The aim is to find, among 11 films with (0001) faces, one with an ionisation energy of 11.68 eV to within 0.20 eV. Each candidate was calculated in turn with HSE06@PBE in GPAW 26.7.0. Relaxation of the structures had been done with r2SCAN ahead of these runs. Previous calculations provide the band gap for every candidate, listed below.

| candidate | crystal structure | film | band gap (eV) |
|---|---|---|---|
| Si2Ge2Br(0001) | – | 13 Å, H-capped, Br at the surface | 1.07 |
| Si3As3N(0001) | P6_3/m | 3.8 Å | 2.87 |
| Ga2O3(0001) | R-3c | 6.7 Å | 4.73 |
| Si2Ge2H(0001) | – | 13 Å, H-capped, H at the surface | 1.29 |
| MgSiO3(0001) | R-3 | 13.7 Å | 5.41 |
| BeF2(0001) | P3_121 | 7.0 Å | 9.45 |
| SnO2(0001) | P3_221 | 12.5 Å | 3.20 |
| Lu2S3(0001) | R-3c | 12.0 Å | 3.42 |
| LaOF(0001) | R-3m | 13.4 Å | 5.92 |
| SiGe(0001) | P-6m2 | 19.3 Å, H-capped | 1.10 |
| C(0001) | P6_3/mmc | 10.4 Å, H-capped | 3.10 |

Going by earlier results for films with (0001) faces, candidates with a larger band gap should mostly have a higher ionisation energy, so the choice is made on that basis.

1. The search starts with SnO2(0001), giving 8.63 eV.
2. Below the target, hence a larger band gap: LaOF(0001), with 5.92 eV, gives 6.72 eV.
3. The result for LaOF(0001) moved away from the target, against the rule of thumb, so the band gap is not all that counts. The search continues. Since the value falls short, we chose BeF2(0001), with a larger band gap of 9.45 eV, and obtained 11.57 eV.

The search ends with BeF2(0001), which gives 11.57 eV, after three runs in all.